One at a time, 12 crystals of space group Pm-3m that contain silicon are examined with PBEsol in the unnamed plane-wave code to find a crystal whose bulk modulus comes to 193.84 GPa, within 5.00 GPa. Earlier calculations provide the formation energy of each candidate, as listed below.

| candidate | formation energy (eV/atom) |
|---|---|
| CoRu3Si8 | -0.380 |
| Co3RuSi8 | -0.503 |
| Ni3PdSi8 | -0.396 |
| Pd3PtSi8 | -0.335 |
| Si4Ge3Sn | 0.324 |
| Co3NiSi8 | -0.574 |
| Si4GeSn3 | 0.318 |
| Pd3RuSi8 | -0.350 |
| CoPd3Si8 | -0.371 |
| Hf3SiN4 | -1.287 |
| NbSi3N4 | -0.005 |
| NiPd3Si8 | -0.319 |

Earlier results for crystals of space group Pm-3m that contain silicon show that those with a higher formation energy mostly have a lower bulk modulus, and this guides the choice among the candidates. Beginning with CoPd3Si8, the bulk modulus is found to be 152.94 GPa. Since the value is too low, the next candidate should have a lower formation energy. Co3NiSi8, with -0.574 eV/atom, gives 189.74 GPa. This crystal is therefore the one sought, and the search ends here.